The task is to pick, from 11 films that contain sulfur, one with an ionisation energy of 4.34 eV, allowing 0.07 eV either way. The ionisation energy of each candidate is calculated with PBEsol in PySCF 2.15.1, one at a time. Before these calculations, the structures had been relaxed with another method, PBE.

For each candidate, the band gap is known from previous calculations. These values are collected here.

| candidate | crystal structure | film | band gap (eV) |
|---|---|---|---|
| TiSnS4(110) | Imma | 10.2 Å | 0.788 |
| CdHgS2(11-20) | R3m | 4.2 Å | 1.691 |
| Hg3TeSeS(11-20) | P3m1 | 4.5 Å | 1.298 |
| Sn2Pb3Se3S2(11-20) | R-3m | 8.6 Å | 0.976 |
| Pb3SeS2(11-20) | P-3m1 | 8.6 Å | 1.241 |
| Zn2SeS(10-10) | P6_3mc | 3.4 Å | 2.229 |
| Pb5Se4S(010) | Immm | 12.4 Å | 0.993 |
| SnS(010) | Pnma | 4.0 Å | 1.204 |
| La2Se2S(11-20) | P-6m2 | 9.3 Å | 1.020 |
| CdS(110) | zinc blende | 4.2 Å | 2.122 |
| SnPb2TeS2(11-20) | P3m1 | 6.5 Å | 0.480 |

Among films that contain sulfur, earlier results show that the ionisation energy is mostly higher when the band gap is larger. This guided which candidate we tried.

1. Our first choice is Hg3TeSeS(11-20), with a calculated ionisation energy of 5.30 eV.
2. That lies above the target, so we move to TiSnS4(110), which has a smaller band gap of 0.788 eV. The calculation gives 6.20 eV.
3. The result for TiSnS4(110) does not fit the rule of thumb, since it lies further from the target than before. More than the band gap must play a part, so we keep searching. We need to bring the value down, so the next crystal should have a smaller band gap. We pick SnPb2TeS2(11-20) (0.480 eV) and get 4.29 eV.

With this result the crystal meets the requirement, and the search stops.